We determine, through calculations with LDA in CP2K, the biaxial strain in the (001) plane at which the minimum optical phonon frequency of NiCu (P4/mmm) equals 192 cm⁻¹ within 1 cm⁻¹. Runs were possible at -2.4, -1.6, -0.8 and 0 % and at no other settings, which limits the question to these points.

A first calculation at 0 % gives 199 cm⁻¹. With the first run at a limit of the range and its value too high, the search could move in one direction only. It turned next to -0.8 %, and the result was 196 cm⁻¹. The straight line through the two latest points crosses the target at about -1.87 %, and the nearest available setting, -1.6 %, yields 192 cm⁻¹. This meets the target of 192 cm⁻¹ within the tolerance, and the search stops.